The task is to find, among 8 films that contain silicon, a crystal with an ionisation energy of 4.552 eV. The tolerance is 0.200 eV. The calculations use HSE06 in VASP, one candidate at a time. The structures used here were not relaxed with the same method. Their relaxation had been done with r2SCAN.

For each candidate, earlier calculations provide the band gap. The table collects these values.

| candidate | crystal structure | film | band gap (eV) |
|---|---|---|---|
| SnSiO4(110) | C222_1 | 15.4 Å | 4.41 |
| Si5Sn(010) | Imm2 | 17.8 Å, H-capped | 1.12 |
| Si2Ge3Sn(100) | Pmn2_1 | 4.0 Å, H-capped | 2.80 |
| HfSiO4(100) | P-42_1m | 9.0 Å | 6.38 |
| Ba2Si(111) | antifluorite | 13.9 Å | 0.54 |
| Mg2Si(110) | antifluorite | 4.5 Å | 1.11 |
| SiSn(001) | Pmma | 6.1 Å, H-capped | 1.78 |
| Si2GeN4(010) | P2_1/m | 5.9 Å | 2.91 |

Among films that contain silicon, a larger band gap mostly goes with a higher ionisation energy. Earlier results show this. We use it to choose the next candidate.

The first crystal tried is Ba2Si(111). The result is 2.174 eV.

The value is too low. We therefore choose a crystal with a larger band gap. That crystal is Si2GeN4(010), with 2.91 eV. It gives 6.949 eV.

The last two results define a straight line. That line reaches the target at a band gap of about 1.72 eV. Of the candidates left, SiSn(001) is nearest (1.78 eV). It yields 5.408 eV.

Drawing a straight line through the two latest results gives a band gap of about 1.15 eV. The nearest candidate left is Si5Sn(010), with a band gap of 1.12 eV. Its result is 4.598 eV.

This is within the tolerance of the target. This crystal is the one we were looking for.